For AlAgO2 (R-3m), which share of Al replaced by Ga brings the maximum zone-centre vibration frequency to 665.6 cm⁻¹? We accept a result within 2.0 cm⁻¹. Calculations are done with PBEsol, using the unnamed code. Runs are possible only at 0, 33.3, 66.7 and 100 %.

Starting at 100 % gives 652.8 cm⁻¹.

As the first run was made at an end of the range and fell short, there is just one direction left to explore. Trying 66.7 % gives 665.8 cm⁻¹. The result lies within the tolerance, so the search is over.